The aim here is an in-plane stress of -6.4 GPa for GaN (zinc blende), to within 0.6 GPa, by adjusting the biaxial strain in the (001) plane. Each trial is a calculation with PBEsol in the unnamed plane-wave code. The calculations can only be carried out at a fixed set of settings, namely -2.4, -1.2, +1.2 and +2.4 %.

We begin at +2.4 %, which gives 5.7 GPa. With the current result too high, physics offers a clear hint: more stretching needs more tensile stress. Following that hint, the search moves to -1.2 %, which gives -3.2 GPa. Following a straight line through the latest two runs leads to roughly -2.5 %. At -2.4 %, the closest setting, the value is -6.7 GPa. With this, the target of -6.4 GPa is met within the tolerance, and no further runs are needed.

A summary of all these runs, in the order in which they were made, is given in the table.

```
strain (%),in-plane stress (GPa)
2.4,5.7
-1.2,-3.2
-2.4,-6.7
```